**Target in-plane stress for YAlN2 (P3m1): scan of biaxial strain in the (0001) plane**

At which biaxial strain in the (0001) plane does the in-plane stress of YAlN2 (P3m1) reach 3.24 GPa within 0.40 GPa? Determined by calculations with MACE-MPA-0+D3(BJ) in MACE. Runs are possible only at -3, -1.5, +1.5 and +3 %.

At −3 %: −8.63 GPa. Current value: too low. Because more stretching needs more tensile stress, the search moves to −1.5 % and obtains −3.72 GPa. The last two runs, joined by a straight line, put the target near +0.6 %. At +1.5 %, the closest setting available: 2.59 GPa. Correct direction but too small a step. Run at +3 % gives 4.45 GPa. Between +1.5 % and +3 % the result passes 3.24 GPa, but neither setting is close enough. Best available: +1.5 %, 2.59 GPa. Estimated crossing by linear interpolation: about +2.0 %.